# Finding the pressure that gives GeBi2Te2Se2 (R-3m) a chosen density

We want the density of GeBi2Te2Se2 (R-3m) to come to 8.1 g/cm³, within 0.1 g/cm³, and ask which pressure achieves this. The answer comes from PET-MAD-S 1.6 calculations in UPET. The choice is restricted to 0, 2, 4 and 6 GPa, since these are the only settings at which a run can be made.

We begin at 0 GPa and obtain 7.5 g/cm³.

So far the value is too low. Physics gives a clear hint here: pressure raises the density. Following that hint, we move to 2 GPa and obtain 7.8 g/cm³.

Drawing a straight line through the last two results, we expect the target at roughly 4.0 GPa. We run at 4 GPa, the closest available setting, and obtain 8.1 g/cm³.

That is close enough to the target of 8.1 g/cm³, so we stop.